### Finding the right biaxial strain in the (11-20) plane for a chosen strain normal to the plane in Pt4GeTe5 (R-3m)

We look for the biaxial strain in the (11-20) plane that gives Pt4GeTe5 (R-3m) a strain normal to the plane of 2.5 %, within 0.2 %. Each run is a PBEsol calculation in the unnamed code. Runs were possible at a fixed set of settings only. These were -2.4, -1.2, +1.2 and +2.4 %.

A first calculation at +1.2 % gives −1.2 %. It is known that a crystal that is stretched in a plane usually gets thinner across it. With the value too low, the search turns to −1.2 %. The result there is 1.3 %. A linear estimate puts the target at roughly −2.4 %. We try −2.4 %, the nearest setting, and get 2.6 %. That is within the tolerance, and the search ends.